The biaxial strain in the (0001) plane required for a target mean nearest-neighbour distance of Mg2GeO4 (P-3m1)

The mean nearest-neighbour distance of Mg2GeO4 (P-3m1) should reach 1.8685 Å, within 0.0005 Å. The biaxial strain in the (0001) plane needed for this is found from PBE calculations in VASP 6.6.1. Calculations are available only at the following settings: -1, -0.5, 0, +0.5 and +1 %.

The search begins at 0 %, with a result of 1.8714 Å. Because stretching a crystal usually moves its atoms apart and the value so far is too high, −0.5 % is the setting to try next. It gives 1.8688 Å. The value falls inside the tolerance around the target, 1.8685 Å, and the search ends.